### Search among crystals of four elements for a target formation energy

The question was which of 10 crystals of four elements had a formation energy of −0.7826 eV/atom, within 0.1000 eV/atom. It was answered by LDA calculations in GPAW 26.7.0, one candidate after another.

The following table lists the mean atomic mass of each candidate, which was known before any calculation.

| candidate | mean atomic mass (u) |
|---|---|
| LaYAl2O6 (R32) | 37.8 |
| SrNb2SnO6 (P4/mmm) | 48.8 |
| TaNbWP3 (P3m1) | 91.8 |
| Ta3Pb3Se4S2 (P321) | 128.7 |
| AlTlAsP (R3m) | 84.3 |
| HfSnSe3S (P3m1) | 94.4 |
| Ba2TiTaO6 (P4/mmm) | 59.9 |
| HfMoAsC (P3m1) | 90.3 |
| CdSn2Se2S (P3m1) | 90.0 |
| Ag2Au2PdSb (P-4m2) | 139.6 |

Candidates were chosen using a trend seen in earlier results for crystals of four elements, where a higher mean atomic mass mostly came with a higher formation energy. The search began with TaNbWP3, whose formation energy came out as −0.9042 eV/atom. Being too low, this pointed to a crystal with a higher mean atomic mass. The choice was HfSnSe3S, with 94.4 u, and it gave −0.8732 eV/atom. The value was within the tolerance, so this crystal was taken as the result of the search.